## Data on BaTe (rock salt): thickness of a film with (110) faces and the resulting ionisation energy

This section records a search for the thickness of a film with (110) faces that brings the ionisation energy of BaTe (rock salt) to 3.40 eV, with a tolerance of 0.01 eV. All runs use PBEsol in PySCF 2.15.1. All crystal structures were relaxed beforehand with PBE. Calculations are available only at the following settings: 7.5, 12.5, 17.5 and 22.6 Å.

Starting at 7.5 Å, the result is 3.06 eV. The search proceeds to 17.5 Å and obtains 3.40 eV. This follows from the first run, made at the edge of the range, having returned too low a value, which left only one side to explore. As this falls within the tolerance, the search is complete.